Calculations with PBEsol in VASP are used to find the pressure at which ScAlO3 (R3c) has a volume per atom of 9.739 Å³, within 0.020 Å³. No settings other than 0, 2, 4 and 6 GPa can be used for runs.

The initial calculation is performed at 4 GPa and yields 9.547 Å³.

The value obtained so far is too low. Since pressure lowers the volume per atom, 0 GPa was run next, and 9.752 Å³ was obtained.

The tolerance is met, and the search is concluded after two runs.

An interpolation between the runs gives about 0.25 GPa for exactly 9.739 Å³.